### A search over biaxial strain in the (110) plane for a target net spin moment per atom in SrCaRu2O6 (I-42m)

We want to find the biaxial strain in the (110) plane at which SrCaRu2O6 (I-42m) has a net spin moment per atom of 0.25 μB, to within 0.01 μB. The calculations are done with PBEsol in VASP. Each run must use one of the settings -2, -1, 0, +1 and +2 %. Other settings are not available.

The starting point is +2 %, with a result of 0.34 μB. Because the opening run was made at an extreme setting and already gave a value that is too high, the search can only move in one direction. We continue with 0 %, which yields 0.31 μB.

Since the last step moved toward the target but fell short, we continue in the same direction to -1 %, which yields 0.25 μB. At -1 %, with 0.25 μB, the target of 0.25 μB is met after three runs.